Search over strain along [11-20] under uniaxial stress for a target mean nearest-neighbour distance of Co3IrSi3Ge (R3)

The aim is a mean nearest-neighbour distance of 2.3374 Å for Co3IrSi3Ge (R3), within 0.0006 Å, and the strain along [11-20] under uniaxial stress needed for it is determined by calculation (SevenNet-0, SevenNet). Runs are possible at 0, +1, +2 and +3 % and at no other settings.

A first run was made at 0 %, giving 2.3449 Å.

As the value from the first run, made at the edge of the available settings, was too high, only settings on one side are left to be considered. The run with +2 % gives 2.3376 Å. This agrees with the target of 2.3374 Å within the tolerance. The search is therefore completed, after two runs.